For GaInCd2O5 (P6_3/mmc), we look for the biaxial strain in the (10-10) plane at which the band gap equals 0.22 eV to within 0.01 eV. Each run uses PBE in VASP. Runs are possible only at -0.8, 0, +0.8 and +1.6 %, so the answer is limited to these settings.

Starting from +1.6 %, the calculation returns 0.16 eV.
Run one was made at the edge of the available settings. Its value was too low, which leaves settings on one side only. Setting +0.8 % comes next and gives 0.20 eV.
Since the last step fell short, we go on to 0 %, which returns 0.25 eV.
The search ends without a match. Settings 0 % and +0.8 % are neighbours, and their results enclose 0.22 eV, yet both fall outside the tolerance. Closest is +0.8 % at 0.20 eV. Linear interpolation puts the target near +0.48 %.